Using GFN1-xTB in tblite, the volume per atom was computed candidate by candidate to find, among 10 crystals of three elements, one at 21.807 Å³ within 0.500 Å³. Each candidate is listed below together with its known mean atomic mass.

```
candidate,structure,mean atomic mass (u)
Al2GaAs3,Cm,58.08
B5SbN6,R32,21.65
Be4Se3S,P-43m,38.13
Zr2CuSe4,spinel,80.27
Si5Ge6Sn,P3m1,57.91
Al8AsP7,R3m,31.72
Al3BP4,P-43m,26.96
Si6SnPb,R3m,61.80
Al2AsP,C2,39.96
ZrSi2N4,spinel,29.06
```

For crystals of three elements, earlier results indicated that the volume per atom was mostly larger when the mean atomic mass was higher. The choice of candidates followed this trend. The calculation for Al3BP4, the first candidate, yielded 19.031 Å³. Since the value fell short of the target, the next candidate was chosen with a higher mean atomic mass. The calculation for Be4Se3S (38.13 u) yielded 16.356 Å³. Contrary to the guiding tendency, the result for Be4Se3S moved away from the target. Factors other than the mean atomic mass evidently played a role, and the search continued. To raise the result, we selected Si5Ge6Sn, whose mean atomic mass of 57.91 u was higher, and obtained 23.850 Å³. To lower the result, we selected Al2AsP, whose mean atomic mass of 39.96 u was lower, and obtained 21.460 Å³. This crystal was therefore identified as the one sought, and the search ended after four runs.